## Setting the band gap of NaLi2CuO2 (I4mm) by biaxial strain in the (001) plane

Target: a band gap of 2.43 eV, within 0.01 eV, for NaLi2CuO2 (I4mm). Setting varied: biaxial strain in the (001) plane. Method: PBE in CP2K. Structures come from a prior relaxation with PBEsol. Only the settings -3, -1.5, 0, +1.5 and +3 % can be computed.

Starting at 0 %, the value is 2.56 eV. This is too high, and a single run does not show which way to go. A second run at −1.5 % gives 2.61 eV. A straight line through the two latest results meets the target near +3.9 %, so the next run uses +3 % and gives 2.43 eV. This matches the target within the tolerance. The search ends here, after three runs.